For 11 crystals that contain tungsten, PBE calculations in CP2K determine the density of states near the Fermi level one crystal at a time until one matches 0.39 states/eV per atom within 0.03 states/eV per atom. The calculations start from structures already relaxed with PBEsol.

We already know the mean atomic mass of every candidate, as the following table shows.

```
candidate  structure  mean atomic mass (u)
NbWO5           I4mm                    51
Mn3Pt2W3       P-6m2                   138
TaW2N3         P-6m2                    98
CoW2B2          Immm                    90
WGeSn           C2/m                   125
Ta2WN3         P-62m                    98
Co4WMo         F-43m                    86
TaAl6W          C2/m                    66
TiW2            Fmmm                   139
WMoB4            R3m                    54
NbWCN           Pmm2                    76
```

In earlier results, crystals that contain tungsten whose mean atomic mass is higher mostly show a density of states near the Fermi level that is higher. The choice of candidates relies on this. The search begins with Mn3Pt2W3, which gives 0.93 states/eV per atom. Too high, so we choose TaW2N3, whose mean atomic mass is lower at 98 u. Its result is 0.41 states/eV per atom. That matches the target of 0.39 states/eV per atom within the tolerance, and the search ends after two runs.